The search described here concerns the strain along [100] under uniaxial stress at which the uniaxial stress of Al5CoNi4 (P4/mmm) attains −1.3 GPa, allowing a deviation of 0.2 GPa. It relies on calculations with PBEsol, run in VASP. The set of permitted settings comprises -1, -0.5, +0.5 and +1 % and nothing beyond these.

The search begins at −0.5 %, where the result is −0.8 GPa.

It is known that more stretching needs more tensile stress. As the value at this stage is too high, the search proceeds to −1 %, which gives −1.6 GPa.

The settings −1 % and −0.5 % are adjacent among those available, and the target of −1.3 GPa lies between their results, yet neither result falls within the tolerance. The closer of the two is −1 %, with −1.6 GPa. Linear interpolation between the two results places the target at about −0.81 %.